Candidates come from a set of 13 crystals of three elements, and PBEsol calculations in Quantum ESPRESSO 7.5 give the Debye temperature of each in turn until one reaches 240.28 K, within 20.00 K.

Earlier calculations give the mean nearest-neighbour distance of each candidate, as listed below.

\begin{tabular}{lrr}
\hline
candidate & structure & mean nearest-neighbour distance (Å) \\
\hline
Mg4H7F & Amm2 & 1.93 \\
Cu2HgI4 & I-42m & 2.61 \\
CaLiP & P-62m & 2.74 \\
GaAlN2 & R3m & 1.91 \\
Be2HgS3 & P3m1 & 2.14 \\
Ba4Se3O & Pm-3m & 3.19 \\
Ca2NCl & R-3m & 2.54 \\
CaCd2P2 & P-3m1 & 2.67 \\
Sc4Cu3Ag & Im-3m & 2.82 \\
Ba3PbF8 & Pm-3m & 2.60 \\
MgNi3C & Pm-3m & 2.04 \\
TaGaPt & half-Heusler & 2.60 \\
YInS2 & R3m & 2.81 \\
\hline
\end{tabular}

For crystals of three elements, earlier results indicate that the mean nearest-neighbour distance and the Debye temperature mostly move in opposite directions. The search therefore picks candidates by their mean nearest-neighbour distance.

The first candidate is Ba3PbF8, with a Debye temperature of 263.22 K.

This is too high, so the next candidate has a larger mean nearest-neighbour distance: CaCd2P2, at 2.67 Å. It gives 325.83 K.

The value for CaCd2P2 departs from the target instead of approaching it, so the mean nearest-neighbour distance alone does not guide the search reliably. Further candidates follow. Since the value is too high, the next choice is Sc4Cu3Ag, with a larger mean nearest-neighbour distance of 2.82 Å. The calculation returns 341.01 K.

The result for Sc4Cu3Ag moves away from the target, against the rule of thumb, so the mean nearest-neighbour distance does not decide the outcome alone. The search continues. To bring the result down toward the target, we choose a larger mean nearest-neighbour distance: Ba4Se3O with 3.19 Å, giving 229.09 K.

That identifies the crystal in question, which ends the search after four runs.